### Searching among crystals that contain selenium for a crystal with a chosen transverse speed of sound

Which of 14 crystals that contain selenium has a transverse speed of sound of 1.8 km/s, to within 0.1 km/s? The transverse speed of sound is calculated for one candidate after another with PET-MAD-S 1.6 in UPET. The mean atomic mass is already known for each candidate and is listed below.

```
candidate    structure  mean atomic mass (u)
MgZnSe2          P-6m2                    62
Sc8TeSe7          C2/m                    65
MgHgSe2          P-6m2                    96
CdHg4Se4S         Imm2                   126
AlCd2AgSe4       I-42m                    84
Pb8Te7Se          C2/m                   164
MgAg2GeSe4         I-4                    79
Hg3PtTeSe3      P4/mmm                   145
Mg5Zn3Se4S4         Cm                    48
Mg4TeSe2S         P3m1                    52
SrAgSeBr        P4/nmm                    89
K4Se5S              Cm                    58
Hg4Te2SeS         P3m1                   146
In4Cu4Se5S3       Imm2                    75
```

Guiding the choice is a rule from earlier results for crystals that contain selenium: as mean atomic mass rises, transverse speed of sound mostly falls. Starting with Hg4Te2SeS, the calculation gives 1.2 km/s. Too low. Next is MgHgSe2, whose mean atomic mass of 96 u is lower, with a result of 1.5 km/s. Since the result is too low, In4Cu4Se5S3 is chosen next for its lower mean atomic mass of 75 u, and it gives 2.0 km/s. Joining the last two results by a straight line gives a mean atomic mass of about 83 u. AlCd2AgSe4, with 84 u, is nearest among those left and yields 1.8 km/s. The search is complete after four runs, since this crystal meets the target.